This section describes a search for the biaxial strain in the (001) plane that brings the density of In4Se3S3 (P2/m) to 5.453 g/cm³, with a tolerance of 0.020 g/cm³. All runs use SevenNet-0+D3(BJ) in SevenNet. No setting other than -3, -1.5, 0, +1.5 and +3 % can be used in a run.

The search is started at 0 %, where 5.490 g/cm³ is found. The next setting is +3 %, since the value so far is too high and stretching a crystal usually lowers its density. The run with +3 % returns 5.319 g/cm³. Since the results at 0 % and +3 % bracket the target, a run at +1.5 % is carried out next and yields 5.398 g/cm³. A setting within the tolerance is not found. The results for the adjacent settings 0 % and +1.5 % lie on either side of the target of 5.453 g/cm³, each outside the tolerance. Of the two, 0 % is closer, at 5.490 g/cm³. The target is estimated to be reached at about +0.6 % by a straight line between them.